## Sifting through crystals of two elements in pursuit of a given Debye temperature

Calculations with LDA in VASP, made one candidate at a time, are used to find which of 16 crystals of two elements reaches a Debye temperature of 511 K, within 20 K. The table that follows sets out the mean nearest-neighbour distance for each candidate, taken from earlier calculations.

```json
[
  {"candidate": "GeSe", "structure": "R3m", "mean nearest-neighbour distance (Å)": 2.67},
  {"candidate": "PdAs2", "structure": "C2/c", "mean nearest-neighbour distance (Å)": 2.41},
  {"candidate": "CsCl", "structure": "CsCl type", "mean nearest-neighbour distance (Å)": 3.44},
  {"candidate": "YAg", "structure": "CsCl type", "mean nearest-neighbour distance (Å)": 3.07},
  {"candidate": "RuGe", "structure": "CsCl type", "mean nearest-neighbour distance (Å)": 2.58},
  {"candidate": "TaN", "structure": "WC type", "mean nearest-neighbour distance (Å)": 2.21},
  {"candidate": "BAs", "structure": "zinc blende", "mean nearest-neighbour distance (Å)": 2.06},
  {"candidate": "MoSn2", "structure": "P6_222", "mean nearest-neighbour distance (Å)": 2.86},
  {"candidate": "NaF", "structure": "rock salt", "mean nearest-neighbour distance (Å)": 2.25},
  {"candidate": "Al2Co", "structure": "Cmmm", "mean nearest-neighbour distance (Å)": 2.45},
  {"candidate": "CdAg", "structure": "P4/mmm", "mean nearest-neighbour distance (Å)": 2.86},
  {"candidate": "CeO2", "structure": "fluorite", "mean nearest-neighbour distance (Å)": 2.32},
  {"candidate": "VMo", "structure": "CsCl type", "mean nearest-neighbour distance (Å)": 2.61},
  {"candidate": "BePd", "structure": "CsCl type", "mean nearest-neighbour distance (Å)": 2.41},
  {"candidate": "WO3", "structure": "ReO3 type", "mean nearest-neighbour distance (Å)": 1.90},
  {"candidate": "Li2Y", "structure": "cubic Laves", "mean nearest-neighbour distance (Å)": 3.01}
]
```

Looking at earlier results for crystals of two elements, a larger mean nearest-neighbour distance generally comes with a lower Debye temperature. This trend, limited to crystals of two elements, shapes the search.

1. The search opens with GeSe, and the result is 301 K.
2. Too low, so we turn to a smaller mean nearest-neighbour distance, choosing BAs (2.06 Å), which gives 687 K.
3. A straight line through the last two points suggests a mean nearest-neighbour distance near 2.34 Å. Of those left, CeO2 (2.32 Å) comes closest, and yields 489 K.
4. A linear estimate from the two latest results places the target at about 2.29 Å in mean nearest-neighbour distance. NaF, at 2.25 Å, is the closest remaining candidate, giving 517 K.

This is the crystal being sought, so the search ends here.